Which of 13 crystals that contain lithium comes to a band gap of 2.8 eV, within 0.1 eV? Calculations with PBE+D3 in GPAW, made one candidate at a time, answer this. All structures had first been relaxed using PBEsol.

The search draws on the known mean atomic mass of each candidate, given in this table.

| candidate | mean atomic mass (u) |
|---|---|
| LiZnSb (P6_3mc) | 65 |
| LiCl (rock salt) | 21 |
| LiPb (CsCl type) | 107 |
| LiCuO2 (P3m1) | 26 |
| Li3PS4 (Pmn2_1) | 23 |
| LiAgCO3 (P2_1/c) | 29 |
| Li3Ag2F5 (Immm) | 33 |
| LiInO (C2/m) | 46 |
| LiAgCO3 (P2_1) | 29 |
| LiCuAsCl (Pmmn) | 45 |
| LiBiO3 (R-3) | 53 |
| LiAgAsCl (Pmmn) | 56 |
| Li4GeSn3N4O4 (P1) | 36 |

Earlier results for crystals that contain lithium show that those with a higher mean atomic mass mostly have a smaller band gap, and I used this to guide the choice.

I began with LiInO, which gave 0.0 eV.

As the result was below the target, the next candidate needed a lower mean atomic mass. LiCl, with 21 u, gave 6.5 eV.

A straight line through the last two results put the target at a mean atomic mass of about 35 u. Of the remaining candidates, Li4GeSn3N4O4 came nearest (36 u) and gave 2.0 eV.

I estimated the required mean atomic mass at about 33 u with a straight line through the last two points. Li3Ag2F5, at 33 u, was the closest match left and gave 0.9 eV.

Li3Ag2F5 did not follow the expected trend, and its result lies further from the target. Factors other than the mean atomic mass evidently play a part. With the result too low, a lower mean atomic mass was called for, and Li3PS4 (23 u) came next, giving 2.8 eV.

Its value matches the target of 2.8 eV within the tolerance, so this is the crystal I was looking for.